Worked exercise: from a list of 12 crystals of 5 elements, identify one with a longitudinal speed of sound of 4.476 km/s, give or take 0.100 km/s. The calculations use PET-OMat-S in UPET and are done one by one. For every candidate the mean atomic mass is known beforehand, as listed here.

```
candidate	mean atomic mass (u)
Mn2Fe2Co10NiPd (I4/mmm)	61.0
AlIn3SbAsP2 (Pmm2)	78.8
InTlCu2Se2S2 (C2)	83.5
Cd2HgTeSeS (C2)	110.7
TiNbAl3RhRu4 (Amm2)	72.9
Ag2HgSnSe2S2 (C2)	94.6
Al2GaIn4B3Sb10 (C2)	91.6
HfMn3Fe3Si4Ge2 (P1)	59.1
AlGa10InSb8As4 (P1)	88.0
ZnBeCd3Te4Se (C222)	100.1
TiTa2Nb2WN6 (P-6)	72.0
AlGaIn2AsP3 (Pmm2)	61.8
```

Earlier results for crystals of 5 elements show that those with a higher mean atomic mass mostly have a lower longitudinal speed of sound. We use this to guide the choice.

Take HfMn3Fe3Si4Ge2 first. Its calculated longitudinal speed of sound is 6.163 km/s.

The result is above the target. The next candidate should have a higher mean atomic mass, and InTlCu2Se2S2, at 83.5 u, gives 3.749 km/s.

Drawing a straight line through the two most recent results, we expect the target near a mean atomic mass of 76.2 u. The closest remaining candidate is AlIn3SbAsP2, at 78.8 u, which yields 4.415 km/s.

With this result we have found the crystal sought, and the search ends.